This search addresses the strain along [11-20] under uniaxial stress at which AlCuO2 (R-3m) attains an isotopically pure lattice thermal conductivity at 300 K of 46.7 W/(m K) (tolerance 0.3 W/(m K)), using UPET at the PET-OMAD-S level. Calculations were restricted to -0.75, 0, +0.75 and +1.5 %.

The first run, at -0.75 %, gives 49.3 W/(m K).

The value from the first run at an extreme setting was found to be too high, which left settings on one side only. +0.75 % was taken next and gave 45.1 W/(m K).

A straight line through the last two runs reaches the target at about +0.18 %. The nearest available setting, 0 %, gives 46.7 W/(m K).

The tolerance is therefore satisfied, and the search was completed after three runs.